Finding the share of N replaced by P that gives BN (wurtzite) its wanted lattice parameter a

We ask at which share of N replaced by P the lattice parameter a of BN (wurtzite) reaches 3.10 Å, within 0.03 Å, and answer this with calculations using PBEsol in the unnamed code. We restrict the runs to 0, 16.7, 66.7, 83.3 and 100 %, and no intermediate settings are computed.

The first run, at 100 %, gives 3.18 Å. With the first run at the edge of the range and its value too high, every remaining candidate lies on one side. The search turns to 83.3 % and obtains 3.08 Å. With this result inside the tolerance, the search concludes.